The task is to pick, from 12 crystals that contain selenium, one with an effective electron mass of 0.32 mₑ, allowing 0.01 mₑ either way. The effective electron mass of each candidate is calculated with r2SCAN in the unnamed plane-wave code, one at a time.

Earlier calculations already give the minimum direct gap of each candidate, as listed in the following table.

| candidate | structure | minimum direct gap (eV) |
|---|---|---|
| Cd6Te3Se2S | P3m1 | 0.6 |
| CdPb2SeS2 | P-3m1 | 1.1 |
| Zn2SeS | R3m | 2.1 |
| AlCd2AgSe4 | I-42m | 1.3 |
| Mg2Zn2SeS3 | P3m1 | 2.4 |
| CdSe | zinc blende | 1.0 |
| SrSe | rock salt | 3.2 |
| Zn3Te2Se | P3m1 | 1.1 |
| CaAlGaSe4 | I-4 | 3.1 |
| ZnCd5Se3S3 | P3m1 | 1.1 |
| LiAsSe2 | R-3m | 1.4 |
| ZnCd4Te4Se | R3m | 0.9 |

A useful guide here comes from earlier results for crystals that contain selenium. In these, a larger minimum direct gap is mostly found together with a larger effective electron mass, and we chose candidates accordingly. The first candidate is CdPb2SeS2, and its effective electron mass comes out as 0.27 mₑ. This is too low, so we next take a crystal with a larger minimum direct gap: LiAsSe2, whose minimum direct gap is 1.4 eV. It gives 0.18 mₑ. The result for LiAsSe2 moved away from the target, against the rule of thumb. So the minimum direct gap is not all that counts, and we continue the search. We need to bring the value up, so the next crystal should have a larger minimum direct gap. We pick Mg2Zn2SeS3 (2.4 eV) and get 0.22 mₑ. The result is below the target. Following the rule of thumb, we turn to a larger minimum direct gap and try SrSe (3.2 eV), which gives 0.39 mₑ. A linear estimate from the last two results points to a minimum direct gap of roughly 2.9 eV. Among the crystals not yet calculated, CaAlGaSe4 is nearest at 3.1 eV, and we obtain 0.32 mₑ. With this result the crystal meets the requirement, and the search stops.